The aim of this numerical experiment is to find the biaxial strain in the (0001) plane at which the volume per atom of MgCdC2S6 (R-3) reaches 19.39 Å³, within 0.01 Å³, using r2SCAN calculations in VASP 6.6.1. Only the settings -0.5, 0, +0.5 and +1 % are admissible in the runs, which means that the search proceeds over these values alone.

Starting at 0 %, we obtain 19.23 Å³.

As the current result is too low and stretching a crystal usually gives it more volume, the search continues on the side this indicates, with +0.5 %. That run gives 19.31 Å³.

Fitting a straight line to the last two results suggests a setting of about +1.00 %. The run at +1 %, which is closest to this estimate, gives 19.39 Å³.

Since this falls inside the tolerance, the search ends, after three runs in total.